This search goes through 15 films with (001) faces, one at a time, until one shows an electron affinity of 4.63 eV within 0.09 eV. Method: PBEsol in GPAW 26.7.0. Each candidate and its band gap, computed earlier:

```
candidate,crystal structure,film,band gap (eV)
ZrSO(001),P2_13,5.7 Å,2.249
TiO2(001),Pnma,4.5 Å,2.231
Ca3Mg2Cl10(001),–,"10 Å, Mg at the surface",4.947
Ge(001),Cmcm,"19.8 Å, H-capped",0.188
CsAgCl2(001),Cmcm,11.1 Å,2.692
ZrGeO4(001),–,"10 Å, O at the surface",3.836
Zn2Te3O8(001),C2/c,17.3 Å,3.269
SnSO(001),P2_13,11.5 Å,1.002
CsReO4(001),I4_1/amd,11.0 Å,4.287
CaZnF4(001),I4_1/a,5.5 Å,5.110
SiGe2Br(001),–,"10 Å, H-capped, Br at the surface",0.636
SiGe(001),C2/c,"8.3 Å, H-capped",1.351
BaZrS3(001),Pnma,6.9 Å,1.605
MgZnO2(001),–,"12 Å, Zn at the surface",1.197
CaS(001),rock salt,14.1 Å,2.288
```

For films with (001) faces, earlier calculations found a smaller electron affinity mostly where the band gap is larger. The next candidate is picked on that basis.

The first candidate is SiGe2Br(001). Its electron affinity comes out as 4.74 eV.

The value lies above the target. A larger band gap is called for, and SnSO(001), at 1.002 eV, gives 5.23 eV.

The result for SnSO(001) moved away from the target, against the rule of thumb, so the band gap is not all that counts. The search goes on. Since the value is too high, TiO2(001) is tried next for its larger band gap of 2.231 eV. It gives 4.19 eV.

A straight line through the last two results puts the target at a band gap of about 1.711 eV. Of those left, BaZrS3(001) comes nearest (1.605 eV) and gives 4.40 eV.

Following a straight line through the last two results, a band gap of about 0.919 eV should fit. MgZnO2(001), with 1.197 eV, is the nearest remaining and gives 4.66 eV.

Found after five runs: this crystal is within the tolerance of the target value.